This search looks for the biaxial strain in the (0001) plane that gives NaAlO2 (R-3m) a band gap of 4.2 eV. The tolerance is 0.1 eV. Each run uses PBEsol in Quantum ESPRESSO. The structures used here come from an earlier relaxation with PBE. The search is limited to -2.4, -1.2, 0, +1.2 and +2.4 %. Runs cannot be made at any other setting.

First run: at 0 %, the value is 4.7 eV. The value is too high. With only one run, the right direction is unclear. The second run, at +1.2 %, gives 4.4 eV. A linear estimate from the last two runs points to about +2.0 %. The closest setting that can be used is +2.4 %. The result there is 4.2 eV. The result meets the target of 4.2 eV within the tolerance. The search stops after three runs.